Among 8 yttrium-doped crystals, one with a change in volume per atom of 0.79 %, within 0.10 %, is to be found. Candidates are calculated one at a time with PBE in VASP 6.6.1.

Earlier calculations give the following values of distance to the site's neighbours for the candidates.

| candidate | crystal structure | defect | mean distance to neighbours (Å) |
|---|---|---|---|
| Zr3HfO8 | P-42m | Y-doped, cell of 24 atoms | 2.2716 |
| La4Bi3 | I-43d | Y-doped, cell of 28 atoms | 3.5054 |
| HfO2 | P4_2/nmc | Y-doped, +0.75% biaxial strain in the (001) plane, cell of 24 atoms | 2.2814 |
| BaSrZn2Ge2 | P-6m2 | Y-doped, cell of 24 atoms | 3.4196 |
| ZrNbO4 | P-4m2 | Y-doped, cell of 24 atoms | 2.2445 |
| LaCu5 | P6/mmm | Y-doped, cell of 36 atoms | 3.1656 |
| Al2SiO5 | Pnma | Y-doped, cell of 32 atoms | 2.1960 |
| HfNbC2 | Pmmm | Y-doped, +0.8% biaxial strain in the (100) plane, cell of 32 atoms | 2.3561 |

Previous results for yttrium-doped crystals indicate that a larger distance to the site's neighbours mostly comes with a smaller change in volume per atom. Candidates were chosen with this in mind.

Y-doped LaCu5 is calculated first. Its change in volume per atom comes out as -1.04 %. Below target, so the next candidate has a smaller distance to the site's neighbours: Y-doped HfNbC2 at 2.3561 Å, giving 0.74 %. This crystal matches the target, so the search is stopped. Total: two runs.